At which biaxial strain in the (0001) plane does Zn5NiO6 (P3m1) reach a density of 5.77 g/cm³, to within 0.01 g/cm³? This is settled by rigid-ion Morse calculations run in LAMMPS 22 Jul 2025. Of all possible settings, only -2, -1, 0, +1 and +2 % can be used in a run.

Starting point +1 % yields 5.69 g/cm³. Because stretching a crystal usually lowers its density, a value that is too low means stepping toward 0 %. Result: 5.71 g/cm³. Fitting a straight line to the last pair of runs points to about −3.0 %. At −2 %, the nearest setting on offer, the result is 5.80 g/cm³. From the last two runs, a linear estimate gives roughly −1.3 %. The closest setting that can be run is −1 %, and it yields 5.75 g/cm³. No setting meets the tolerance. −2 % and −1 % are neighbours and bracket 5.77 g/cm³, yet both miss. The nearer one is −1 %, with 5.75 g/cm³. Linear interpolation puts the target at roughly −1.4 %.